For MoS2 (single layer), the strain along a shortest lattice vector under uniaxial stress is varied until the mean nearest-neighbour distance is within 0.0005 Å of 2.4145 Å. All runs use revPBE in Quantum ESPRESSO 7.5. No runs are provided outside the set 0, +0.75, +1.5 and +3 %.

Starting value: 2.4195 Å at 0 %. Result of the first run, at an extreme setting: too high. Settings on one side are therefore excluded, and +0.75 % is run next. It gives 2.4171 Å. Fitting a straight line to the last two results puts the target near +1.56 %. The run at +1.5 %, the closest available setting, gives 2.4147 Å. The result matches 2.4145 Å within the tolerance. The search ends after three runs.